Selection from crystals that contain sulfur by bulk modulus

A crystal with a bulk modulus of 76.4 GPa, within 4.0 GPa, was sought among 12 crystals that contain sulfur. The bulk modulus was calculated for one candidate after another with PBEsol in VASP 6.6.1.

From earlier calculations, the following values of volume per atom are available for the candidates:

\begin{tabular}{lr}
\hline
candidate & volume per atom (Å³) \\
\hline
AlGa2InS6 (R3) & 18.660 \\
Pb5Se4S (I4/mmm) & 27.891 \\
Be2AlCuS4 (I-42m) & 16.082 \\
Mg4Ta2S9 (P-3c1) & 19.663 \\
CdSn3S4 (Pm-3m) & 22.643 \\
Mg4GaInAg2S8 (Amm2) & 22.412 \\
Hg4Te2SeS (Pm) & 30.693 \\
Al2Cu2SO3 (Pm) & 11.128 \\
YNbSN2 (P-6m2) & 14.527 \\
ZnS (wurtzite) & 19.247 \\
BiSbTe2S (Pm) & 30.544 \\
HfSnSe2S2 (C2) & 29.102 \\
\hline
\end{tabular}

Earlier results for crystals that contain sulfur show that those with a larger volume per atom mostly have a lower bulk modulus, and this was used to guide the choice of candidates.

1. For Pb5Se4S, the first candidate, the bulk modulus came out as 54.9 GPa.
2. To bring the result up, CdSn3S4 was taken next, as its volume per atom of 22.643 Å³ is smaller. It gave 64.7 GPa.
3. From a straight line through the last two results, a volume per atom of about 16.378 Å³ would be needed. Be2AlCuS4, with 16.082 Å³, is the closest of those left and gave 93.8 GPa.
4. A linear estimate from the last two results places the target at a volume per atom of about 20.005 Å³. The nearest remaining candidate is Mg4Ta2S9, at 19.663 Å³, which gave 74.6 GPa.

With this value the target of 76.4 GPa is reached within the tolerance, and this crystal was taken as the answer after four runs.